## Finding a chosen elastic constant C11 among crystals with the wurtzite structure

Which of 10 crystals with the wurtzite structure has an elastic constant C11 of 356.47 GPa, within 5.00 GPa? The elastic constant C11 is calculated for one candidate at a time. The calculations use r2SCAN in VASP.

Earlier calculations give the mean nearest-neighbour distance of each candidate. The table lists them.

| candidate | mean nearest-neighbour distance (Å) |
|---|---|
| CdO | 2.20 |
| WN | 2.00 |
| HgSe | 2.68 |
| ZnO | 1.97 |
| CdS | 2.55 |
| AlP | 2.37 |
| BeSe | 2.24 |
| CdTe | 2.84 |
| CdSe | 2.66 |
| SiGe | 2.40 |

Earlier results cover crystals with the wurtzite structure. In them, the elastic constant C11 is mostly lower where the mean nearest-neighbour distance is larger. This helps decide which candidate to try.

The first candidate is HgSe. Its elastic constant C11 comes out at 68.41 GPa. That is too low. So the next crystal should have a smaller mean nearest-neighbour distance. The choice is WN, with a mean nearest-neighbour distance of 2.00 Å. It gives 359.49 GPa. This is the crystal we were looking for.